# Matching a wanted ionisation energy within films with (110) faces

The search covers 10 films with (110) faces. Target: an ionisation energy of 3.76 eV, within 0.10 eV. Each candidate is calculated in turn, with RPBE in GPAW. All crystal structures come from an earlier relaxation with PBE.

The band gap of every candidate is known from earlier calculations. It is listed below.

| candidate | crystal structure | film | band gap (eV) |
|---|---|---|---|
| BN(110) | zinc blende | 9.0 Å | 2.4 |
| BeS(110) | zinc blende | 15.5 Å | 4.4 |
| SiGeO4(110) | C222_1 | 5.1 Å | 4.4 |
| ZrTiO4(110) | Pmc2_1 | 7.2 Å | 3.3 |
| NaAgO(110) | half-Heusler | 6.0 Å | 0.5 |
| Mg5Zn2O7(110) | – | 10 Å, Zn at the surface | 1.2 |
| SiSn(110) | zinc blende | 8.6 Å, H-capped | 1.3 |
| ZnS(110) | zinc blende | 5.8 Å | 2.6 |
| SiC(110) | zinc blende | 7.8 Å, H-capped | 2.2 |
| AlAs(110) | zinc blende | 10.1 Å | 0.9 |

For films with (110) faces, band gap and ionisation energy tend to rise together. Earlier results show a larger band gap mostly paired with a higher ionisation energy. This steers the choice. The first candidate is BN(110). Its ionisation energy comes out at 6.52 eV. The value lies above the target. A candidate with a smaller band gap is needed. NaAgO(110), at 0.5 eV, gives 3.73 eV. This crystal meets the target of 3.76 eV. The search stops.